## In search of the right strain along [010] under uniaxial stress: the volume per atom of ZrHf2NbN4 (Cmmm)

The aim here is to find the strain along [010] under uniaxial stress at which ZrHf2NbN4 (Cmmm) attains a volume per atom of 11.70 Å³, to within 0.01 Å³. The answer comes from calculations with MACE-MPA-0, run in MACE. Calculations are available only at the following settings: -2.4, -1.2, 0, +1.2 and +2.4 %.

At 0 %, the starting point, the calculation returns 11.63 Å³. It is well established that stretching a crystal usually gives it more volume. As the current result was too low, the setting +1.2 % was the sensible next choice, and it returned 11.70 Å³. The result falls within the tolerance, which concludes the search.